A screen of films that contain silicon for a chosen electron affinity

Using GPAW with HSE06@PBE, we go through 11 films that contain silicon, one at a time, to find an electron affinity of 4.005 eV within 0.100 eV. The crystal structures were relaxed beforehand with r2SCAN.

The table below lists the band gap for every candidate, taken from earlier calculations.

```
candidate,crystal structure,film,band gap (eV)
Si3Sn(100),Pmn2_1,"4.0 Å, H-capped",2.67
Si2Ge3Sn(100),I-4m2,"6.1 Å, H-capped",1.68
SiGe2(100),Imma,"7.9 Å, H-capped",1.87
MgSiO3(0001),R-3,13.7 Å,5.41
ZnSiAsP(010),Cc,7.7 Å,1.42
SiGe3(11-20),R3m,"4.0 Å, H-capped",2.78
Si3As3N(0001),P6_3/m,7.7 Å,1.12
SiGeO4(001),P2_1,14.1 Å,4.89
Si3Ge2Sn(11-20),P3m1,"8.1 Å, H-capped",1.80
SiGe5(100),I-4m2,"8.0 Å, H-capped",1.83
Rb2SiF6(110),Fm-3m,8.9 Å,8.63
```

Among films that contain silicon, a larger band gap has mostly gone with a smaller electron affinity in earlier results, which helps us decide what to try. For SiGe5(100), the first candidate, we obtain 2.956 eV. That is too low, so the next candidate should have a smaller band gap: Si3As3N(0001), with 1.12 eV. It gives 3.957 eV. With this result within the tolerance, we have found our crystal after two runs in total.